Search over pressure for the density of YNbTe2Se2 (P-6m2)

This search looks for the pressure that gives YNbTe2Se2 (P-6m2) a density of 6.312 g/cm³, with a tolerance of 0.050 g/cm³. All runs use r2SCAN+D3(BJ) in VASP. Runs are available only at 0, 2, 4, 6 and 8 GPa.

The search starts at 4 GPa, which gives 6.542 g/cm³. So far the value was too high. The next setting, 2 GPa, lies on the side indicated by the fact that pressure raises the density. Its result was 6.303 g/cm³. The value is close enough to the target, so no further run is needed. The search took two runs.